To find an elastic constant C12 of 68.0 GPa within 4.0 GPa among 12 crystals of three elements, we calculated the candidates one at a time with PET-OMAD-S+D3(BJ) in UPET.

Here is the volume per atom for each candidate, taken from earlier calculations.

| candidate | volume per atom (Å³) |
|---|---|
| Zn5Te3Se2 (I-4m2) | 24.8 |
| W4TeS7 (P3m1) | 17.3 |
| Zr3Si3N8 (P-6) | 13.0 |
| AlGa2As3 (I-4m2) | 22.1 |
| BaTiO3 (cubic perovskite) | 12.3 |
| Si5SnC6 (P3m1) | 11.0 |
| AlGa2Sb3 (I-4m2) | 27.7 |
| AlIn2Sb3 (P3m1) | 31.5 |
| Al3SbP2 (P3m1) | 22.4 |
| Si3Ge3N8 (R-3m) | 8.9 |
| GaInSb2 (P-4m2) | 30.3 |
| ScGa5N6 (P3m1) | 11.6 |

Among crystals of three elements, a larger volume per atom has mostly gone with a lower elastic constant C12 in earlier results, and the search uses that as a guide.

Starting with ScGa5N6, we get 124.7 GPa. The result is above the target, so the next candidate should have a larger volume per atom. Al3SbP2, with 22.4 Å³, comes out at 54.1 GPa. Drawing a straight line through the last two points, the target should sit near a volume per atom of 20.3 Å³. AlGa2As3 is nearest among those left, with 22.1 Å³, and comes out at 28.3 GPa. The rule of thumb fails for AlGa2As3, whose result is further from the target. So the volume per atom alone isn't enough, and the search continues. Since that is too low, we pick BaTiO3, whose volume per atom is smaller at 12.3 Å³. Its result is 109.0 GPa. The last two results, joined by a straight line, point to a volume per atom near 17.3 Å³. Of the remaining crystals, W4TeS7 fits best (17.3 Å³). Its result is 62.6 GPa. Since that is too low, we pick Zr3Si3N8, whose volume per atom is smaller at 13.0 Å³. Its result is 69.9 GPa. This is the crystal the search was after, found after six runs.